Calculations with PBE, run in Quantum ESPRESSO, are used to find the biaxial strain in the (0001) plane that gives MgTe (wurtzite) an in-plane stress of 0.609 GPa within 0.060 GPa. Calculations are possible at -1, -0.5, +0.5 and +1 % and at no other settings.

The search begins at -1 %, with a result of -0.610 GPa. The value obtained is too low. Physically, more stretching needs more tensile stress. The search accordingly proceeds to -0.5 %, with a result of -0.301 GPa. A straight line through the last two runs reaches the target at about +0.97 %. The nearest setting available is +1 %, which gives 0.584 GPa. This is within the tolerance, and the search ends here.

The table below records each run in the order performed.

```
strain (%)  in-plane stress (GPa)
-1                         -0.610
-0.5                       -0.301
1                           0.584
```